To find where the volume per atom of Bi6Te3Se4S2 (P-1) equals 29.79 Å³ within 0.08 Å³, we vary the share of Bi replaced by Sb and calculate each setting with HSE06+D3 in VASP. We compute this quantity only at 0, 33.3, 50, 83.3 and 100 %.

The first run, at 0 %, gives 30.42 Å³. The search starts at one end of the range, where the value turns out too high. The remaining settings all lie on one side, and the run with 33.3 % returns 29.79 Å³. This result lies within the tolerance, and the search ends.